Using PBEsol in CP2K 2026.2, we calculated the minimum direct gap of one candidate at a time, looking among 11 crystals of space group P2/m for a value of 1.279 eV within 0.100 eV. The calculations started from structures that had been relaxed with r2SCAN. Before any runs were made, the mean atomic mass of every candidate was available, and the table listed it.

| candidate | mean atomic mass (u) |
|---|---|
| ScAl2InN4 | 33.7 |
| SiSn3O8 | 42.7 |
| HfCd4SiO8 | 56.0 |
| Zr2HfTiO8 | 44.7 |
| Si3SnO8 | 27.6 |
| ZrHf3S8 | 73.6 |
| HfZn4SnO8 | 49.1 |
| SiGe3O8 | 31.2 |
| Mg4HfSnO8 | 37.3 |
| HfSi3O8 | 32.6 |
| Cd4SiSnO8 | 51.7 |

For crystals of space group P2/m, earlier results indicated that a higher mean atomic mass mostly went with a smaller minimum direct gap. We used this to choose among the candidates. The first candidate was SiGe3O8, whose minimum direct gap came out as 2.138 eV. Since the last result was too high, a candidate with a higher mean atomic mass was taken. For SiSn3O8 (42.7 u), 1.274 eV was obtained. This crystal met the target within the tolerance, and the search ended after two runs.